Search over strain along [001] under uniaxial stress for a target transverse strain in FeNi7 (Cmmm)

At which strain along [001] under uniaxial stress does the transverse strain of FeNi7 (Cmmm) come to −0.49 %, within 0.07 %? The question was answered with PBEsol calculations carried out in VASP. Runs are available at -2.4, -1.2, +1.2 and +2.4 % and at no other settings, which means the setting in question can only be one of these.

Starting at −2.4 %, the calculation gives 0.68 %. It is known that a crystal that is stretched in one direction usually shrinks across it. With the current value too high, this pointed the search toward +1.2 %, and the run there gave −0.35 %. Continuing in the same direction, the next run at +2.4 % gives −0.70 %. No available setting met the tolerance. The target −0.49 % lies between the results for +1.2 % and +2.4 %, which are neighbours among the settings, but neither came close enough. The nearer of the two is +1.2 %, at −0.35 %, and a straight line between the two results reaches the target at about +1.7 %.